Finding the biaxial strain in the (001) plane at which Al5Ga3N8 (Cm) reaches a target mean nearest-neighbour distance

At which biaxial strain in the (001) plane does the mean nearest-neighbour distance of Al5Ga3N8 (Cm) reach 1.906 Å, within 0.001 Å? We answer this with MACE-MPA-0 calculations in MACE 0.3.16. Keep in mind that runs exist for -1.5, -1, -0.5 and 0 % only.

At 0 %, the first calculation gives 1.913 Å. So far the value is too high. Since stretching a crystal usually moves its atoms apart, the next run uses -0.5 %, which gives 1.909 Å. The linear estimate from the last two runs is about -0.88 %. Of the available settings, -1 % is nearest. It gives 1.906 Å. That is close enough to the target of 1.906 Å, and we stop after three runs.